Tuning the maximum zone-centre phonon frequency without LO shift of BaSi2 (CdI2 type) by shear strain between [11-20] and [0001]

Which shear strain between [11-20] and [0001] gives BaSi2 (CdI2 type) a maximum zone-centre phonon frequency without LO shift of 393.4 cm⁻¹ within 0.4 cm⁻¹? Calculations with PBE in GPAW 26.7.0 answer this. Only 0, +1.5, +3 and +4.5 % can be used as settings for the runs.

The search begins at 0 %, with a result of 388.0 cm⁻¹. At the end of the range, the first run fell short of the target. That leaves the settings on one side only. With +1.5 %, the result is 390.5 cm⁻¹. A linear estimate from the last two points gives about +3.2 %. The closest setting available, +3 %, gives 393.4 cm⁻¹. That matches the target of 393.4 cm⁻¹ within the tolerance, and the search stops here.